**Finding the pressure at which Sc2Hf2InN5 (R-3m) reaches a target density**

At what pressure does Sc2Hf2InN5 (R-3m) reach a density of 8.70 g/cm³, within 0.10 g/cm³? Calculations with CHGNet 0.3.0 in the chgnet package can answer that, as follows. Runs can be set up at 0, 3, 6 and 12 GPa, but not at any setting other than these.

I started at 3 GPa, which gives 8.14 g/cm³.

Here it helps to recall that pressure raises the density. The value is currently too low, so the next run uses 12 GPa and gives 8.93 g/cm³.

With the target between the values at 3 GPa and 12 GPa, the next setting is 6 GPa. The result is 8.44 g/cm³.

No setting hits the target. The target of 8.70 g/cm³ lies between the results for 6 GPa and 12 GPa, which are neighbouring settings, but neither result is within tolerance. The closest is 12 GPa, with 8.93 g/cm³. A straight line between the two results reaches the target at about 9.2 GPa.